# Determination of the biaxial strain in the (001) plane that yields a prescribed electron mean free path at 300 K in ZrN (rock salt)

For ZrN (rock salt), the biaxial strain in the (001) plane giving an electron mean free path at 300 K of 6.41 nm within 0.04 nm is searched for, using PBEsol as implemented in the unnamed code. The settings considered here are restricted to -3, -2, -1 and 0 %.

The first run, at 0 %, yields 6.09 nm.

The first calculation used the setting at one end of the range and gave a value below the target. The search was accordingly restricted to the remaining side, where −1 % yielded 6.42 nm.

The result is therefore sufficiently close to the target of 6.41 nm, and no further runs were needed.

Interpolated between the calculated points, exactly 6.41 nm would be obtained at approximately −0.97 %.